Selection of crystals of four elements by formation energy

This entry searches 12 crystals of four elements for a formation energy of -1.57 eV/atom, allowing a deviation of 0.09 eV/atom. Each candidate is calculated separately with HSE06 in the unnamed plane-wave code. Previous calculations have established the mean nearest-neighbour distance of all candidates. The values are collected in the table that follows.

```
candidate           mean nearest-neighbour distance (Å)
AlGa3Sb3P (Pmm2)                                  2.565
Mg2CdHgTe4 (P3m1)                                 2.817
BaAlGaO4 (P6_3)                                   1.919
K2Ge2Pb2O7 (P-3)                                  1.982
MgMnW2O8 (P2)                                     1.872
Al2GaCu3S6 (C2/m)                                 2.219
FeCoRuGe (F-43m)                                  2.541
Y3BiSe2O4 (Amm2)                                  2.425
Sr4Ca2Li3Pt3 (P1)                                 2.837
BaAl2AuGe (I4mm)                                  2.761
Al2AgAuS4 (P3m1)                                  2.392
Zn3Hg2SeS4 (I-4m2)                                2.433
```

The choice follows a trend seen in earlier results for crystals of four elements, in which a larger mean nearest-neighbour distance mostly goes with a higher formation energy.

For Al2AgAuS4, the first candidate, the calculation yields -0.75 eV/atom. Being too high, this result points to a crystal with a smaller mean nearest-neighbour distance. The choice falls on K2Ge2Pb2O7 (1.982 Å), which yields -1.62 eV/atom. This crystal therefore meets the requirement, and the search ends.